Using HSE06 in VASP, candidates from 9 films with (100) faces are calculated one after another until one has an electron affinity of 1.58 eV, within 0.10 eV. Before these calculations, each structure was relaxed with PBEsol. For each candidate, the band gap from earlier calculations is as follows.

```
candidate,crystal structure,film,band gap (eV)
ZrO2(100),P4_2/nmc,5.4 Å,4.03
Si3Ge2Sn(100),Imm2,"8.0 Å, H-capped",1.56
Ga3Sb2As(100),I-4m2,10.6 Å,1.12
Cs3H3Br2F4(100),–,"9 Å, Br at the surface",5.29
In5As2P3(100),I-4m2,8.4 Å,1.80
ZnHgSe2(100),–,"11 Å, Se at the surface",1.75
LiSbTe2(100),P-42_1m,7.3 Å,1.29
GeSnO4(100),Cmmm,9.7 Å,2.02
Cd3Te2Se(100),I-4m2,6.7 Å,2.19
```

The choice is guided by earlier results for films with (100) faces: where the band gap is larger, the electron affinity is mostly smaller.

1. For In5As2P3(100), the first candidate, the result is 3.67 eV.
2. That is too high, so a crystal with a larger band gap is next: ZrO2(100), at 4.03 eV. It gives 1.62 eV.

The match to 1.58 eV identifies this crystal as the one sought. Two runs were made in all.